For AlB3N4 (Pmm2), we are looking for the pressure that gives a minimum direct gap of 2.77 eV within 0.02 eV. Each run is a TPSS calculation in Quantum ESPRESSO. All geometries come from an earlier relaxation with PBE+D3(BJ). Runs are only possible at 0, 2, 4 and 8 GPa.

Starting from 0 GPa, we get 2.92 eV.

A value that is too high from the very end of the range narrows things down to one side. Our next run therefore used 4 GPa, and it returned 2.74 eV.

The results at 0 GPa and 4 GPa bracket the target, so we tried 2 GPa in the middle ground and got 2.82 eV.

Settings 2 GPa and 4 GPa are neighbours, and the target of 2.77 eV lies between their results, but neither result is within the tolerance. The closest is 4 GPa, with 2.74 eV. A straight line between the two results reaches 2.77 eV at about 3.3 GPa.

All runs from this round are collected below, oldest first.

```
pressure (GPa)  minimum direct gap (eV)
0                                  2.92
4                                  2.74
2                                  2.82
```